Using r2SCAN in VASP 6.6.1, we look for the biaxial strain in the (001) plane that brings the mean nearest-neighbour distance of Si3Ge2SnC2 (Pmm2) to 2.087 Å, within 0.001 Å. We treat the settings as a discrete list: 0, +1, +2 and +3 %. A run at any value outside this list is not possible.

A first calculation at 0 % gives 2.078 Å. So far the result is too low. We know that stretching a crystal usually moves its atoms apart. This points us to +2 %, and the run there gives 2.095 Å. A linear estimate from the last two runs points to about +1.1 %. We run at +1 %, the closest setting we have, and get 2.087 Å. This result meets the target within the tolerance, and the search ends.